## Band gap across crystals that contain oxygen: progress toward a match

Which of 10 crystals that contain oxygen has a band gap of 6.121 eV, within 0.200 eV? To answer this, we calculated the band gap of the candidates one at a time, with r2SCAN+D3(BJ) in VASP 6.6.1. Structural relaxation had already been carried out with PBE before these values were calculated. The following table lists the candidates together with their mean atomic mass, known in advance.

```
candidate    structure  mean atomic mass (u)
MgGeO3            C2/c                    29
AuO2             Fd-3m                    76
SiGe2Sn3O12         P2                    40
SiGeSn2O8         P2/m                    39
InCuO2            R-3m                    53
SiO2            rutile                    20
In2O3             Pbcn                    56
CdSO4           Pmn2_1                    35
AlPO4             P2_1                    20
MgSiO3            C2/m                    20
```

Within crystals that contain oxygen, earlier results show the mean atomic mass and the band gap moving in opposite directions for the most part, with a higher mean atomic mass mostly meaning a smaller band gap, and this informed the order of the search.

1. The search opened with CdSO4, which gave 3.722 eV.
2. That was lower than wanted, so the search continued with SiO2, which has a lower mean atomic mass at 20 u. Its result was 5.957 eV.

This is the crystal that was sought, so the search ended here after two runs.